# Tuning the band gap of GaIn3Se4 (P3m1) by strain along [11-20] under uniaxial stress

The aim is to find the strain along [11-20] under uniaxial stress that gives GaIn3Se4 (P3m1) a band gap of 0.80 eV, to within 0.01 eV. Runs with HSE06@PBE in GPAW settle the question. The structures used here come from an earlier relaxation with PBE+D3(BJ). Runs are available only at the following settings: -1, 0, +1 and +2 %.

The first calculation is done at 0 % and comes out at 0.95 eV. That is too high. One run does not show which way to go, so a second run follows at +1 %. It gives 0.88 eV. From a straight line through the two latest results, the target should be reached at roughly +2.1 %. At +2 %, the nearest setting available, the result is 0.80 eV. That is within the tolerance of the target, so the search ends after three runs in total.